# Matching a required longitudinal speed of sound within a set of crystals that contain tellurium

The task is to find which of 14 crystals that contain tellurium has a longitudinal speed of sound of 4.1 km/s, within 0.1 km/s. The longitudinal speed of sound is calculated with SevenNet-l3i5 in SevenNet, one candidate at a time.

Before any calculation, we have the mean atomic mass of each candidate, as listed below.

\begin{tabular}{lr}
\hline
candidate & mean atomic mass (u) \\
\hline
FeTeS (Pmn2\_1) & 71.83 \\
ZnHg4Te4Se (I-4) & 145.71 \\
Zn2TeSe (P-4m2) & 84.33 \\
Bi2TeC (Cm) & 139.39 \\
Sn3Te2S (P-3m1) & 107.23 \\
Zn4TeSe2S (P-42m) & 72.39 \\
GeSnTeSe (R3m) & 99.48 \\
Mg6TeS5 (P3m1) & 36.14 \\
Pb3Te2S (P-3m1) & 151.48 \\
SnTe (rock salt) & 123.16 \\
CdHg4Te5 (Imm2) & 155.28 \\
AlInTe2 (R-3m) & 99.25 \\
Zn2CdHg3Te6 (P3m1) & 134.21 \\
MgTe (wurtzite) & 75.95 \\
\hline
\end{tabular}

In earlier results for crystals that contain tellurium, the crystals whose mean atomic mass is higher mostly have a longitudinal speed of sound that is lower. This trend guides the choice. Starting with ZnHg4Te4Se, we find a longitudinal speed of sound of 2.8 km/s. The value falls short, so we pick AlInTe2, whose mean atomic mass is lower at 99.25 u. It yields 3.0 km/s. Since the value is too low, the next candidate is FeTeS, with a lower mean atomic mass of 71.83 u. Its result is 5.4 km/s. A straight line through the last two results puts the target at a mean atomic mass of about 86.68 u. Of the remaining candidates, Zn2TeSe comes nearest, at 84.33 u, and it gives 3.9 km/s. The two latest results, taken on a straight line, point to a mean atomic mass of roughly 82.66 u. We choose MgTe, whose mean atomic mass of 75.95 u is the nearest remaining, and obtain 3.5 km/s. Against expectation, MgTe ends up further from the target. The mean atomic mass is a guide, not a law, and the search continues. To bring the value up, we move to a lower mean atomic mass and take Zn4TeSe2S, at 72.39 u. The calculation gives 4.1 km/s. Its result lies within the tolerance of the target, so this is the crystal sought, found after six runs.